# ZrHfSe4 (single layer): finding the right biaxial strain in its plane for a target mean nearest-neighbour distance

So for ZrHfSe4 (single layer), we're looking for the biaxial strain in its plane where the mean nearest-neighbour distance comes out at 2.7017 Å, within 0.0009 Å. The runs are PET-OMat-S, done in UPET 0.3.1. We can't pick any setting we like. We can run at 0, +0.8, +1.6 and +2.4 %, and only there.

The first run is at 0 %, and it gives 2.6901 Å. Our value is too low. Because stretching a crystal usually moves its atoms apart, the next step is +1.6 %. It gives 2.7017 Å. This one is within the tolerance. So we are finished. It took two runs.